Finding the pressure that gives TiAlMoC (P-3m1) a chosen density

The target is a density of 5.663 g/cm³ for TiAlMoC (P-3m1), within 0.010 g/cm³, and the variable to adjust is the pressure. Each run was a calculation with PET-OMat-S in UPET. In practice, runs were possible at the following settings and no others: 0, 2, 4 and 6 GPa.

Starting at 0 GPa gives a value of 5.553 g/cm³. It is known that pressure raises the density. As the result up to this point was too low, this pointed towards 2 GPa, which gave 5.623 g/cm³. A linear estimate from the last two runs puts the target at roughly 3.1 GPa, so the next run was at 4 GPa, the closest setting available. It gives 5.690 g/cm³. The search found no setting within the tolerance. The results for 2 GPa and 4 GPa, which are neighbours, lie on either side of the target of 5.663 g/cm³. Of these, 4 GPa is closer, with 5.690 g/cm³. By linear interpolation, the target would be reached at about 3.2 GPa.